# Search over thickness of a film with (11-20) faces for a target ionisation energy in GaAlP2 (P3m1)

The question for this part of the work was at what thickness of a film with (11-20) faces the ionisation energy of GaAlP2 (P3m1) comes to 5.579 eV, within 0.008 eV. We answered it with PBEsol calculations in GPAW 26.7.0. We took the crystal structures as relaxed earlier with LDA. The calculations could only be carried out at 5.7, 7.6, 9.6 and 11.5 Å, so the answer has to be read from these settings.

Our starting point was 9.6 Å, where the calculation gave 5.639 eV. Since the value was above the target and one run alone gave no indication of direction, we tried 11.5 Å next and obtained 5.580 eV. That is close enough to the target of 5.579 eV, and no further runs were needed.